Which of the crystals that contain sulfur has the wanted effective hole mass

The question is which of 11 crystals that contain sulfur has an effective hole mass of 0.59 mₑ, within 0.04 mₑ. The effective hole mass is calculated for one candidate at a time with PBEsol in the unnamed plane-wave code. Earlier calculations already give the band gap for every candidate. These values are collected in the following table.

```
candidate     structure  band gap (eV)
Zn6Te4SeS         P-4m2            1.0
Li2CuPS4            I-4            2.1
Mg2ZnHgTeS3          Cm            1.3
GaAg2BS4            I-4            1.6
Hg3PbS4           P-43m            0.6
NaInS2           Pna2_1            2.1
Zn4Te2SeS          P3m1            0.4
BeAg2GeS4           I-4            1.3
MgPb2S3           P-3m1            0.3
ZnCu2SiSe2S2         C2            0.8
AlAuS2         P6_3/mmc            1.4
```

The choice is guided by earlier results for crystals that contain sulfur. In these, crystals with a larger band gap mostly also have a larger effective hole mass.

The first candidate is MgPb2S3, and its effective hole mass comes out as 0.22 mₑ.

The value falls short, so I move to ZnCu2SiSe2S2, where the band gap is larger (0.8 eV). It gives 0.35 mₑ.

A straight line through the last two results puts the target at a band gap of about 1.7 eV. Of those left, GaAg2BS4 comes nearest (1.6 eV). It gives 0.76 mₑ.

Above target. The next choice is Mg2ZnHgTeS3, with a smaller band gap of 1.3 eV, giving 0.38 mₑ.

The last two results, on a straight line, call for a band gap near 1.5 eV. AlAuS2 comes closest with 1.4 eV and gives 0.61 mₑ.

So this is the crystal that fits the target of 0.59 mₑ. The search ends after five runs.